**Finding a given maximum zone-centre phonon frequency without LO shift within crystals that contain phosphorus**

One at a time, 8 crystals that contain phosphorus are calculated with r2SCAN in the unnamed plane-wave code until one reaches a maximum zone-centre phonon frequency without LO shift of 401.83 cm⁻¹, within 8.00 cm⁻¹.

From earlier calculations, the candidates have the following bulk moduli:

```
candidate   structure  bulk modulus (GPa)
In4SbP3           R3m                  59
MoP2           Cmc2_1                 182
InP          wurtzite                  68
In6Sb3As2P       P3m1                  50
Al2AsP           R-3m                  99
Al5InP6          P31m                  86
HfTiPC         P4/mmm                 176
Ga2AsP         Pmn2_1                  80
```

For crystals that contain phosphorus, earlier results show bulk modulus and maximum zone-centre phonon frequency without LO shift mostly rising together. A higher bulk modulus therefore points to a higher maximum zone-centre phonon frequency without LO shift.

For Al5InP6, the first candidate, the maximum zone-centre phonon frequency without LO shift comes out as 448.78 cm⁻¹. Too high, so the search moves to a lower bulk modulus and takes In6Sb3As2P (50 GPa), which yields 301.74 cm⁻¹. Drawing a straight line through the two latest points gives a bulk modulus near 75 GPa, so Ga2AsP (80 GPa) is next. It gives 370.99 cm⁻¹. After three runs, the search stops without a result. The results and the search rule place the wanted bulk modulus between 80 GPa and 86 GPa. None of the untried candidates lies in this interval. The nearest value came from Ga2AsP: 370.99 cm⁻¹.